I want to find the strain along [11-20] under uniaxial stress at which HfSe2 (CdI2 type) has a band gap of 1.28 eV, within 0.01 eV. For this I use mTASK in VASP 6.6.1. The crystal structures had been relaxed beforehand with a different method, r2SCAN+D3(BJ). Keep in mind that the only settings I am able to compute are -1.5, -1, -0.5 and 0 %.

My first calculation is at −1.5 %. It gives 1.21 eV. My first run used a setting at one end of the range, and the value came out too low. That leaves settings on one side only, so I try −1 % next, which gives 1.28 eV. The result lies within the tolerance of the target, so I am done after two runs.